**Pressure as a control on the volume per atom of CoRuSi4 (R-3m)**

Using PET-OMat-S in UPET 0.3.1, we look for the pressure that brings the volume per atom of CoRuSi4 (R-3m) to 12.7 Å³, allowing a tolerance of 0.1 Å³. No settings other than 0, 5, 10, 15 and 20 GPa were considered in the runs.

At 0 GPa, the initial run returns 14.1 Å³. The current value is too high, and the physics offers a clear guide here: pressure lowers the volume per atom. Following this, the search turns to 10 GPa, where the value is 13.3 Å³. The value approached the target but did not reach it. Moving on to 20 GPa, the result is 12.7 Å³. That result is close enough to the target, so no further runs are needed. In total the search took three runs.